A crystal with a formation energy of -0.63 eV/atom within 0.10 eV/atom is sought among 12 crystals of space group C2/m. The calculations, performed one candidate at a time, employ PBEsol in CP2K. The following table gives the volume per atom of the candidates, taken from previous calculations.

| candidate | volume per atom (Å³) |
|---|---|
| Cs2BiSbTe4 | 40.3 |
| Zr2WSnS8 | 22.4 |
| GeSn | 23.9 |
| V2Cd2O7 | 14.1 |
| LiCrS2 | 15.2 |
| Ni3Sn2Sb2 | 18.5 |
| K2BiSbTe4 | 36.3 |
| Sr2SO5 | 15.6 |
| LuScTi2O7 | 13.5 |
| TiSn3Te2Se2S4 | 26.2 |
| HfNb4N5 | 10.8 |
| La2LuAlO6 | 12.7 |

Earlier results for crystals of space group C2/m show that those with a larger volume per atom mostly also have a higher formation energy. This tendency guides the choice of candidates. The search starts with La2LuAlO6, which gives -3.40 eV/atom. This result is too low, so a crystal with a larger volume per atom is chosen next: K2BiSbTe4, with a volume per atom of 36.3 Å³. It gives -0.57 eV/atom. This identifies the crystal sought, and no further candidates need to be examined.